**Adjusting the biaxial strain in the (001) plane to set the density of Sr4Cd4Pb3Te3 (Cm)**

We sought the biaxial strain in the (001) plane at which Sr4Cd4Pb3Te3 (Cm) had a density of 6.418 g/cm³, within 0.020 g/cm³, and answered the question with PBE in the unnamed code. Calculations could be performed at -4.5, -3, -1.5 and 0 %, and at these settings alone.

At 0 %, the first calculation yielded 6.271 g/cm³. So far the result had been too low. It is known that stretching a crystal usually lowers its density. The search therefore moved to −1.5 %, and this gave 6.366 g/cm³. The last two runs, joined by a straight line, pointed to about −2.3 %. The next run was therefore made at −3 %, the nearest setting available, and gave 6.463 g/cm³. Neither of the neighbouring settings −3 % and −1.5 % gave a result within the tolerance, although the target of 6.418 g/cm³ lay between them. Of the two, −3 % was closer, with 6.463 g/cm³. By a straight line between the results, the target corresponded to about −2.3 %.